Finding a target density of states near the Fermi level among crystals that contain chromium

We look for a density of states near the Fermi level of 0.21 states/eV per atom, within 0.02 states/eV per atom, among 12 crystals that contain chromium. Each candidate is calculated in turn with WC in SIESTA 5.4.2.

For each candidate, the mean nearest-neighbour distance is already available from earlier work. The table lists them.

| candidate | mean nearest-neighbour distance (Å) |
|---|---|
| Li2CrSe2 (P-4m2) | 2.548 |
| BaCrTeS (Pmm2) | 2.671 |
| CrO2 (P4_2/mnm) | 1.884 |
| Cr4Sn2CN (P-3m1) | 2.198 |
| TiCrPb2O6 (P4/mmm) | 2.088 |
| Li2CrCoP2 (P-4m2) | 2.377 |
| NbCrSi (P-62m) | 2.466 |
| NbCrW2C4 (Pmm2) | 2.141 |
| Na2TiCrO6 (P4/mmm) | 1.996 |
| CrB4 (Pnnm) | 1.796 |
| VCrB7C (Pm) | 1.798 |
| TiCrAlC (P-3m1) | 2.182 |

The choice is guided by a trend seen earlier for crystals that contain chromium. Those with a larger mean nearest-neighbour distance mostly show a higher density of states near the Fermi level. We start with CrB4. Its density of states near the Fermi level comes out as 0.09 states/eV per atom. The value falls short, so the next choice is Na2TiCrO6, with a larger mean nearest-neighbour distance of 1.996 Å. It comes out at 0.24 states/eV per atom. A linear estimate through the last two points gives a mean nearest-neighbour distance of about 1.956 Å. The remaining crystal closest to that is CrO2, at 1.884 Å. It comes out at 0.22 states/eV per atom. Since this lies within the tolerance, the search ends with this crystal.